The mean nearest-neighbour distance of Mg6Sb3As (R-3m) depends on the pressure. We seek the setting that gives 2.72 Å, within 0.01 Å, using calculations with PBEsol in SIESTA. Runs may be carried out at 0, 1, 2, 3 and 4 GPa, and at no other settings.

A first calculation at 3 GPa gives a value of 2.69 Å.
As the value found so far is too low and pressure usually brings the atoms closer together, the search continues with 1 GPa. The result at this setting is 2.72 Å.
The result is within the tolerance, so the target of 2.72 Å is met and no further runs are needed.